The question was at which biaxial strain in the (0001) plane the mean nearest-neighbour distance of In6Sb5As (P3m1) reached 2.796 Å, within 0.001 Å. We answered it with PBEsol calculations in VASP 6.6.1. Runs were possible only at 0, +1, +2 and +3 %.

We started at +1 %. The result was 2.786 Å.

The current value was too low. The next step followed from the fact that stretching a crystal usually moves its atoms apart. We chose +2 %. It gave 2.792 Å.

From the last two runs, a straight line gave about +2.7 %. We took +3 %, the closest available. It gave 2.796 Å.

The target was 2.796 Å, and this result fell within the tolerance. The search ended.